Using PBEsol in VASP, we look for the biaxial strain in the (10-10) plane at which the mean nearest-neighbour distance of Al2SbAs (R3m) equals 2.5256 Å to within 0.0010 Å. Keep in mind that calculations are available only at 0, +0.8, +1.6 and +2.4 %, so the answer has to be one of these settings.

We start at 0 % and obtain 2.5182 Å.

So far the result is too low. Recall that stretching a crystal usually moves its atoms apart. Following that, we try +0.8 % next and obtain 2.5256 Å.

The target is met within the tolerance, and the search is complete.